Which of 13 crystals of three elements has a bulk modulus of 280.81 GPa, within 9.00 GPa? To answer this, the candidates are calculated one at a time with AM05 in VASP. Earlier calculations give the volume per atom for every candidate. They are listed below.

| candidate | structure | volume per atom (Å³) |
|---|---|---|
| ThNiSn | half-Heusler | 22.823 |
| B3PN2 | I-4m2 | 7.583 |
| Cd2SeS | P-4m2 | 26.743 |
| TiPN3 | Amm2 | 12.735 |
| Al2PN | P3m1 | 14.945 |
| Zn3CdTe4 | P-43m | 29.749 |
| LiPd2Ge | Heusler | 13.430 |
| SrMgS2 | P4/mmm | 22.901 |
| Ti4C3N | Pm-3m | 9.700 |
| Be4Te3O | P-43m | 17.391 |
| Sr2SiO4 | I4/mmm | 11.989 |
| KAg2Sb | Heusler | 22.825 |
| ScH2F | P4/mmm | 15.195 |

Earlier work on crystals of three elements gives a rule. A larger volume per atom mostly means a lower bulk modulus. The search follows this rule. Zn3CdTe4 is the first candidate. Its bulk modulus is 44.80 GPa. Since this is too low, Ti4C3N is chosen next. Its volume per atom, 9.700 Å³, is smaller. It gives 276.41 GPa. This crystal fits. Two runs were made in all.